The target is a volume per atom of 11.41 Å³ for TiO2 (I4_1/amd), with a tolerance of 0.01 Å³. The biaxial strain in the (001) plane is varied, and each setting is calculated with PBEsol in VASP. Only the values -1, 0, +1 and +2 % can be sampled in the calculations.

The search begins at 0 %, which gives 11.35 Å³. The value is too low at this point. We moved to +1 %, since stretching a crystal usually gives it more volume. The new value is 11.41 Å³. This value is close enough to the target. The search is complete after two runs.